## Determination of the strain along [100] under uniaxial stress at which KLaTi2O6 (Amm2) attains a specified minimum direct gap

Calculations with PBE in CP2K are used to establish the strain along [100] under uniaxial stress that gives KLaTi2O6 (Amm2) a minimum direct gap of 2.065 eV, to within 0.003 eV. The crystal structures were relaxed beforehand with PBEsol. The available settings are restricted to -2, -1, 0, +1 and +2 %.

Starting at 0 %, the calculation yields 2.071 eV. This is too high. Since one run does not show which direction to take, a second run is made at −1 %, giving 2.126 eV. The last step went in the wrong direction, so +1 %, on the other side, is tried next. It gives 2.057 eV. Although the target of 2.065 eV lies between the results for the adjacent settings 0 % and +1 %, both results are outside the tolerance, and the search is closed without a match. The closest value, 2.071 eV, is obtained at 0 %. Interpolating linearly between the two results gives about +0.4 % for the target.